Calculations with PBE in VASP determine at which biaxial strain in the (111) plane the electronic permittivity of MgO (rock salt) reaches 3.19 within 0.01. Calculations are available only at -2.4, -1.2, 0, +1.2 and +2.4 %.

At +2.4 %, the first run yields 3.22.

With the first run at an end of the range and its value too high, the remaining candidates all lie on one side. 0 % comes next and yields 3.16.

A straight line through the last two runs reaches the target at about +1.2 %. The nearest available setting, +1.2 %, gives 3.19.

This meets the target within tolerance, which ends the search.